The question addressed here is at which thickness of a film with (001) faces the work function of TiN (rock salt) comes to 3.219 eV, allowing a deviation of 0.003 eV. Calculations with LDA, run in VASP 6.6.1, are used to answer it. The settings available for runs are 4.2, 8.4, 12.6 and 16.8 Å, and each run uses exactly one of them.

The search begins at 8.4 Å, where the result is 3.111 eV.

Because the value falls short of the target and the right direction cannot be told from a single run, a second run is placed at 16.8 Å, with the result 3.221 eV.

This is within the tolerance of the target, so the search ended here after two runs.